The aim of this part of the work was to locate the biaxial strain in the (0001) plane for which the volume per atom of MgZn7O8 (P3m1) equals 11.60 Å³ within a tolerance of 0.01 Å³. The calculations were carried out with rigid-ion Morse in LAMMPS. Since runs are possible only at -3, -2, -1 and 0 %, the answer is restricted to these values.

Starting at 0 %, we obtain 11.68 Å³. It is known that stretching a crystal usually gives it more volume. As the current result was too high, this pointed to -2 % as the next setting, and the run there gave 11.50 Å³. From a linear estimate through the previous two runs, the target should lie at about -0.9 %. The closest setting that can be used is -1 %, and it gives 11.60 Å³. The result is thus within the tolerance, and the search concluded after three runs in total.